Our goal was a volume per atom of 24.25 Å³, within 0.30 Å³, for Al4As3P (I-42m). The question was which share of As replaced by Sb gave this, and we found out by calculation with PBEsol in GPAW 26.7.0. We restricted ourselves to 0, 33.3, 66.7 and 100 %, because no calculations could be carried out at any other setting.

We started at 0 % and got 22.32 Å³. We had started at one end of the range, and the result there was already too low. Because no setting lay further out on that side, the search could only continue in the other direction. The next run used 66.7 % and returned 25.11 Å³.

We drew a straight line through the last two results. It crossed the target at about 46 %, so we ran the nearest available setting, 33.3 %, and got 23.70 Å³. No available setting gave a value within the tolerance. The target of 24.25 Å³ was between the results for 33.3 % and 66.7 %, and since these two were neighbours, there was nothing left to test between them. We recorded 33.3 % as the closest, with 23.70 Å³, and noted that a straight line between the two results crossed the target at about 46 %.